**Which of the crystals that contain nitrogen has the wanted effective hole mass**

Using LDA in CP2K 2026.2, we calculate the effective hole mass of 14 crystals that contain nitrogen one at a time until one reaches 0.89 mₑ, within 0.02 mₑ. The calculations use crystal structures that had already been relaxed with another method, PBEsol.

From earlier calculations, the minimum direct gap of each candidate is already known, and the values are listed below.

| candidate | structure | minimum direct gap (eV) |
|---|---|---|
| Ga2InN3 | P3m1 | 0.36 |
| YScAl2N4 | P4/mmm | 0.34 |
| YScInN3 | I4mm | 0.52 |
| Y4InN5 | Immm | 0.74 |
| ScAl3Ga2N6 | P3m1 | 2.94 |
| Al2GaInN4 | P-42m | 1.98 |
| Zn2GaPN4 | I-4 | 3.06 |
| YSc2In3N6 | P3m1 | 1.55 |
| Ge2SnN4 | Imma | 0.86 |
| Sc4AlInN6 | C2/m | 1.57 |
| Al2Ga3InN6 | Cm | 1.79 |
| B3PN2 | Cm | 1.70 |
| YAlGaN3 | Imm2 | 1.50 |
| Ga3AlN4 | Pm | 2.40 |

Since earlier results for crystals that contain nitrogen show that a larger minimum direct gap mostly comes with a larger effective hole mass, we choose the next candidate with this in mind.

Beginning with Zn2GaPN4, we find an effective hole mass of 0.98 mₑ. That is too high, so the next candidate should have a smaller minimum direct gap: ScAl3Ga2N6, with 2.94 eV, which gives 0.90 mₑ. The search is thus finished after two runs, since this crystal is the one we set out to find.